Goal: among 13 crystals of space group P4/mmm, find one whose maximum zone-centre phonon frequency without LO shift is 256.33 cm⁻¹ within 20.00 cm⁻¹. Method: SevenNet-l3i5 calculations in SevenNet 0.13.0, one candidate after another. Each candidate's mean nearest-neighbour distance is known from earlier calculations. The values are:

| candidate | mean nearest-neighbour distance (Å) |
|---|---|
| LaTi2BiO6 | 2.1291 |
| SrNb2PbO6 | 2.2071 |
| InAgSe | 2.8359 |
| Mn6GeSn | 2.6199 |
| Co5Si3Ge2 | 2.4224 |
| KScTi2O6 | 2.0788 |
| Sr2TaFeO6 | 2.1279 |
| SnPbSeO2 | 2.3852 |
| Al8CoNi3 | 2.4392 |
| Ti2SnPb3O9 | 2.1500 |
| KCuF2 | 2.5048 |
| LaMnZn2 | 2.7758 |
| Sr3Hf2NbO9 | 2.2254 |

Earlier results for crystals of space group P4/mmm show that those with a larger mean nearest-neighbour distance mostly have a lower maximum zone-centre phonon frequency without LO shift. This rule guides the choice of the next candidate. Starting with Ti2SnPb3O9, we obtain 728.50 cm⁻¹. The result is above the target. The next choice is a crystal with a larger mean nearest-neighbour distance: Mn6GeSn, at 2.6199 Å. It gives 269.42 cm⁻¹. The result lies within the tolerance around the target, which makes this crystal the answer to the search.